# Finding the biaxial strain in the (100) plane that gives TaFePb2O6 (P4/mmm) the wanted in-plane stress

For TaFePb2O6 (P4/mmm), I'm looking for the biaxial strain in the (100) plane that gives an in-plane stress of -6.890 GPa ± 0.600 GPa, using MACE-MPA-0 in MACE. For this check, the available settings are -2, -1, +1 and +2 %, so the answer has to come from one of those.

The first calculation, at +1 %, gives 2.869 GPa. More stretching needs more tensile stress. Given that the value is too high, -1 % is the sensible next setting, and it gives -3.123 GPa. The last two runs, joined by a straight line, hit the target at roughly -2.3 %. -2 % is the nearest setting I can use, and it gives -6.532 GPa. Close enough to the target of -6.890 GPa. Done after three runs.